Calculations with PBEsol in VASP determine the biaxial strain in the (100) plane at which Ti2NbCN2 (Amm2) has a density of 6.44 g/cm³, to within 0.01 g/cm³. Runs are available only at -1, -0.5, 0, +0.5 and +1 %.

The search begins at 0 %, with a result of 6.38 g/cm³.

Current result: too low. Because stretching a crystal usually lowers its density, the search moves to -0.5 %. Result: 6.44 g/cm³. The result lies within tolerance. Total: two runs.